## Matching a set band gap within a group of crystals of space group I-4 that contain phosphorus

Calculations with HSE06@PBE in GPAW search 12 crystals of space group I-4 that contain phosphorus for a band gap of 1.90 eV, within 0.10 eV. One candidate is calculated at a time. The geometries come from an earlier relaxation with PBE. Each candidate's mean atomic mass is known beforehand, as listed below.

| candidate | mean atomic mass (u) |
|---|---|
| Ga5AsP4 | 54.74 |
| AlGa4P5 | 46.07 |
| LiAlSn2P4 | 49.40 |
| AlIn4P5 | 64.11 |
| LiCdPO4 | 30.62 |
| AlPO4 | 20.33 |
| Al4GaP5 | 33.25 |
| Mg2SiSnP4 | 39.91 |
| BeCdSi2P4 | 37.69 |
| In5AsP4 | 77.29 |
| Al5AsP4 | 33.37 |
| Zn2SiGeP4 | 44.42 |

Earlier results for crystals of space group I-4 that contain phosphorus suggest a rule. A higher mean atomic mass mostly comes with a smaller band gap. Candidates were chosen with this in mind.

The first candidate is Al4GaP5. Its band gap is 2.36 eV. The value is too high. The search moves to a higher mean atomic mass. BeCdSi2P4, with 37.69 u, gives 2.07 eV. A linear estimate from the last two results gives a mean atomic mass of about 40.29 u. The closest remaining crystal is Mg2SiSnP4, at 39.91 u. Its result is 2.35 eV. The result for Mg2SiSnP4 goes against the rule of thumb. It lies further from the target. Factors other than the mean atomic mass matter as well. The search goes on. Since we are above the target, the next candidate should have a higher mean atomic mass. We choose Zn2SiGeP4, whose mean atomic mass is 44.42 u, and get 1.86 eV. This is the crystal that was looked for. No further crystals were checked.